## Adjusting the pressure to set the volume per atom of CsFeSb (P4/nmm)

The task here is to find the pressure at which the volume per atom of CsFeSb (P4/nmm) comes to 25.5 Å³, within 0.6 Å³. We answer it by calculation with PBEsol in VASP 6.6.1. We are restricted to the settings 0, 2, 4 and 8 GPa, since these are the only ones for which calculations can be run.

A first calculation at 8 GPa yields 23.7 Å³. It helps here to recall that pressure lowers the volume per atom. The value obtained so far is too low, so the next run uses 4 GPa, on the side this indicates, and yields 25.5 Å³. With this result inside the tolerance, the search is complete. It took two runs.